**Tuning the mean nearest-neighbour distance of Fe8Co7Ni (P4/mmm) by biaxial strain in the (001) plane**

We look for the biaxial strain in the (001) plane that brings the mean nearest-neighbour distance of Fe8Co7Ni (P4/mmm) to 2.469 Å, to within 0.001 Å, with PBE calculations run in VASP 6.6.1. Calculations are limited to the settings -1, -0.5, 0, +0.5 and +1 %.

The run at 0 % comes first and returns 2.461 Å. The value so far is too low. Since stretching a crystal usually moves its atoms apart, the next setting is +0.5 %, which gives 2.465 Å.

From a straight line through the last two points, the target lies at about +1.00 %. At +1 %, the nearest available setting, the run gives 2.468 Å. The result is close enough to 2.469 Å, and the search ends here.

Below are the runs described above, in order of execution.

| strain (%) | mean nearest-neighbour distance (Å) |
|---|---|
| 0 | 2.461 |
| 0.5 | 2.465 |
| 1 | 2.468 |